Which of 12 crystals that contain silver has a bulk modulus of 93.68 GPa, to within 3.00 GPa? To find out, the bulk modulus is calculated for one candidate at a time with PET-OMAD-S in UPET.

For each candidate, the formation energy has already been calculated. Those values are as follows.

| candidate | formation energy (eV/atom) |
|---|---|
| Ag2HgI4 (P-42m) | -0.3746 |
| AgSe3 (Im-3m) | -0.0069 |
| Cs2AgSbI6 (P4/mmm) | -0.9209 |
| AlGa2Ag3S6 (P31m) | -0.5158 |
| InCuAg2 (P-6m2) | 0.1330 |
| CsAg2I3 (Cmcm) | -0.7805 |
| InAgS2 (I-42d) | -0.4305 |
| Cs2Ag2Br3Cl3 (Fmm2) | -1.0971 |
| Cu3AgPt2 (Amm2) | -0.0363 |
| Al4Ag3 (I4/mmm) | -0.0285 |
| TlAgSe2 (I-42d) | -0.1475 |
| Ag6BiPS6 (R3) | -0.1209 |

Looking at earlier results for crystals that contain silver, a higher formation energy generally comes with a higher bulk modulus. This trend, limited to crystals that contain silver, shapes the search. The first candidate is AgSe3, with a bulk modulus of 71.20 GPa. The result falls short, pointing to a crystal with a higher formation energy. We take InCuAg2, at 0.1330 eV/atom, and obtain 94.59 GPa. This is the crystal being sought, so the search ends here.